The task is to find, among 16 crystals that contain hafnium, a crystal whose volume per atom is 22.15 Å³ within 0.20 Å³. Each candidate is computed in turn with PBE+D3(BJ) in VASP 6.6.1. The candidates, with their known mean atomic mass, are:

```
candidate     structure  mean atomic mass (u)
Hf3TaSe7S            Cm                108.44
Hf5Se2S8          P-3m1                 87.12
Hf3TeSe5             R3                117.55
HfW3Se4S4         P-6m2                 97.84
HfSn3Se3S5           Pm                 77.65
HfNbSnS6           P3m1                 64.72
Hf3TeSe3S2         P3m1                107.12
Hf4TeSe6S            Pm                112.29
Hf3TiS8            P2/m                 69.98
Hf3Ta2Te2Se8       P3m1                118.96
HfMoSe4           P-3m1                 98.39
HfTaSe4            P2/m                112.55
HfCl3             P-31m                 71.21
ZrHf4Se8S2        P-3m1                100.07
Zr2HfTaTe8         P2/m                130.22
Zr2HfSe6           C2/m                 92.75
```

To guide the choice, we use a trend from earlier results for crystals that contain hafnium: those with a higher mean atomic mass mostly have a larger volume per atom.

To start, we take Hf3TaSe7S, which gives 22.89 Å³. To bring the result down, the search picks a crystal with a lower mean atomic mass: ZrHf4Se8S2 (100.07 u). It gives 23.70 Å³. Here the rule of thumb fails: ZrHf4Se8S2 lies further from the target, so more than mean atomic mass matters. The search proceeds. To bring the value down, Hf5Se2S8 is calculated (mean atomic mass 87.12 u, lower): 22.06 Å³. That result matches the target of 22.15 Å³, and the search stops after three runs.